The task: find the share of Mg replaced by Zn at which MgO (Pm-3n) has a lattice parameter a of 5.6586 Å, to within 0.0020 Å. Each run is a PBE calculation in Quantum ESPRESSO. Keep in mind that runs can be done at 0, 16.7, 66.7, 83.3 and 100 % and nowhere in between.

At 100 %, the first result is 5.6641 Å. The first result, taken at an end of the range, was too high. That leaves settings on one side only, so we go on with 66.7 %, which yields 5.6509 Å. From the last two runs, a linear estimate puts the target at about 86 %. At 83.3 %, the nearest available setting, the result is 5.6575 Å. That is close enough to the target of 5.6586 Å, and we are done after three runs.

All runs described so far are collected in the following table in the order of calculation.

```
share replaced (%),a (Å)
100,5.6641
66.7,5.6509
83.3,5.6575
```